Which of 11 crystals of space group P6_3/mmc has a mean nearest-neighbour distance of 1.8686 Å, within 0.0400 Å? Candidates are calculated one at a time, using PET-OMat-S in UPET.

Each candidate's mean atomic mass is listed below. No calculation is needed for it.

```
candidate,mean atomic mass (u)
AlCuO2,30.6
Au3Sn,177.4
Nb2GaCo3,72.1
La,138.9
Ti2InC,55.6
LiVF3,23.0
LuIn3C3,79.4
NbCo3,67.4
CoNiSi,48.6
HfCr2,94.2
CaCuBi,104.2
```

Earlier results for crystals of space group P6_3/mmc show a trend. Those with a higher mean atomic mass mostly have a larger mean nearest-neighbour distance. This guides the choice.

The search starts with Ti2InC. The result is 2.3565 Å.

The value lies above the target. A candidate with a lower mean atomic mass is needed. LiVF3, at 23.0 u, gives 1.8702 Å.

This crystal meets the target of 1.8686 Å. The search stops.